## Target energy above the undeformed crystal for MgSe (rock salt): search over uniaxial strain along z

Calculations with r2SCAN in the unnamed code are used to determine the uniaxial strain along z at which the energy above the undeformed crystal of MgSe (rock salt) equals 4.6 meV/atom, within 0.3 meV/atom. Calculations are available only at the following settings: +0.5, +1, +1.5, +2, +2.5 and +3 %.

The first run, at +2 %, gives 3.0 meV/atom.

It is known that the energy rises as the crystal is deformed further. As the value was too low, the search moved to +2.5 %, and the result was 4.5 meV/atom.

This lies within the tolerance of the target value, and the search ends here.